We search for the shear strain between [100] and [001] that brings the mean nearest-neighbour distance of Ti2CuSb3 (P-4m2) to 2.7453 Å, with a tolerance of 0.0008 Å. Each run uses PBEsol in VASP. The choice of settings is limited to 0, +1.8, +3.6 and +5.4 %.

Starting at 0 % gives 2.7558 Å. The first result, taken at an end of the range, was too high. This leaves only one direction open. Running with +1.8 % gives 2.7509 Å.

From the last two runs, a linear estimate gives roughly +3.9 %. The nearest setting is +3.6 %, with a result of 2.7458 Å. The deviation from the target of 2.7453 Å is within the tolerance, so no further runs are needed.